# Searching among films that contain iron for a given net spin moment per atom

The search concerns 11 films that contain iron. The aim is to find one with a net spin moment per atom of 1.295 μB ± 0.060 μB, calculating the candidates one at a time with PBEsol in VASP 6.6.1. The density of states near the Fermi level of each candidate is known from earlier calculations and is listed below.

```
candidate	crystal structure	film	DOS within 0.2 eV of the Fermi level (states/eV per atom)
FeCo8(100)	I4/mmm	3.7 Å	1.58
Fe2Si(11-20)	P-3m1	3.9 Å	0.89
V2MnFe(110)	P4/mmm	6.0 Å	1.01
FeCo4(110)	I4/mmm	6.9 Å	1.17
Fe5Co2Ni3(110)	P2/m	6.4 Å	1.03
Fe3NiB2(110)	Fmm2	5.4 Å	0.78
GdFe2Ge2(100)	I4/mmm	6.0 Å	0.93
Fe3Ni2Pt3(111)	–	8 Å, Pt at the surface	0.84
FePt(101)	P4/mmm	6.5 Å	0.93
FeCo3(001)	C2/c	4.0 Å	1.31
SrFe2As2(101)	I4/mmm	11.1 Å	0.65
```

The choice is guided by earlier results for films that contain iron. In these, a higher density of states near the Fermi level mostly accompanies a larger net spin moment per atom. For the first candidate, FePt(101), the calculated net spin moment per atom is 1.678 μB. To bring the value down, a candidate with a lower density of states near the Fermi level is taken: Fe3NiB2(110), at 0.78 states/eV per atom. The result is 1.108 μB. The last two results, taken on a straight line, point to a density of states near the Fermi level near 0.83 states/eV per atom. The next candidate is therefore Fe3Ni2Pt3(111), at 0.84 states/eV per atom, which gives 1.294 μB. This is the crystal sought. The search ends after three runs.